# Matching a set value of minimum direct gap in a screen of crystals that contain selenium

Among 12 crystals that contain selenium, one with a minimum direct gap of 1.06 eV, within 0.07 eV, was sought. The minimum direct gap was calculated for one candidate at a time with VASP at the HSEsol level. The calculations were based on structures relaxed in advance with PBE. The mean atomic mass was available for every candidate in advance and is tabulated below.

| candidate | structure | mean atomic mass (u) |
|---|---|---|
| Mg4Te3Se | Cm | 70 |
| Mg6Te5Se | P3m1 | 72 |
| BeCdTeSe | P3m1 | 82 |
| Ge5Te3SeS | Cm | 86 |
| GeSe2 | I-42d | 77 |
| K2Au2GeSe4 | Fddd | 96 |
| Cd2SeS | P3m1 | 84 |
| MgZn2SeS2 | P3m1 | 50 |
| Ba4Cu2Se3O3 | Cm | 80 |
| PbSe | rock salt | 143 |
| SrCu2SnSe4 | Ama2 | 81 |
| ZnSe | wurtzite | 72 |

Earlier results for crystals that contain selenium show that those with a higher mean atomic mass mostly have a smaller minimum direct gap. This is used to guide the choice of candidates. The search was started with GeSe2. Its minimum direct gap was found to be 2.51 eV. The value exceeds the target. Accordingly, K2Au2GeSe4, whose mean atomic mass is higher at 96 u, was calculated next and yielded 2.08 eV. A linear estimate from the last two results indicated a mean atomic mass of about 141 u. The nearest remaining candidate, PbSe (143 u), yielded 0.77 eV. The search was ended without a match. From the results obtained so far and the rule by which the search was guided, the mean atomic mass of the wanted crystal is expected to lie between 96 u and 143 u, but none of the untried candidates falls in that interval. The closest result was obtained for PbSe, with 0.77 eV.